This entry determines, by calculations with PBEsol in the unnamed code, the isotropic strain that brings the volume per atom of La2O3 (P-3m1) to 13.51 Å³ within 0.06 Å³. Results can be obtained at -5.33, -4.99, -4.04, -3.31 and 0 % and at no other setting.

A first run at −4.04 % gives 14.10 Å³. It is known that a stretched lattice has more volume per atom. With the current value too high, the appropriate next setting is therefore −5.33 %, giving 13.54 Å³. The result meets the target within the tolerance, and the search stops here, after two runs.